This search looks for the strain along [111] under uniaxial stress that gives Ba2ZrMoO6 (Fm-3m) a mean nearest-neighbour distance of 2.164 Å, to within 0.001 Å. Each run is an LDA calculation in SIESTA. Calculations are available only at -3.6, -2.4, -1.2 and 0 %.

The search starts at 0 %. This gives 2.172 Å. The last result was too high. In general, stretching a crystal usually moves its atoms apart. This led to -2.4 % as the next setting, with a result of 2.157 Å. By a linear estimate, the target lies at about -1.3 %. The run is made at -1.2 %, the nearest possible setting. It yields 2.164 Å. This is close enough to the target. The search took three runs in all.